We look for the biaxial strain in its plane at which the maximum zone-centre phonon frequency without LO shift of NbS2 (single layer) reaches 330.2 cm⁻¹ within 2.0 cm⁻¹, and answer this with GFN1-xTB calculations in tblite 0.8.0. Only the settings 0, +1.5, +3 and +6 % are open to calculation.

We start at 0 % and obtain 348.4 cm⁻¹.

A first result above the target at the outermost setting leaves only one direction open. The search therefore turns to +1.5 % and finds 328.9 cm⁻¹.

The result meets the target within the tolerance, and the search stops after two runs.